## Search over strain along [111] under uniaxial stress for a wanted density of MgO (rock salt)

At which strain along [111] under uniaxial stress would the density of MgO (rock salt) come to 3.53 g/cm³, within 0.01 g/cm³? This was determined by PBEsol+D3(BJ) calculations in SIESTA 5.4.2. Calculations could be carried out only at -3, -1.5, 0, +1.5 and +3 %.

The search began at +1.5 %, which gave 3.57 g/cm³.

The current value was too high, and stretching a crystal usually lowers its density. Accordingly, +3 % was chosen as the next setting. Its run gave 3.53 g/cm³.

The tolerance was met at this point, and the search ended.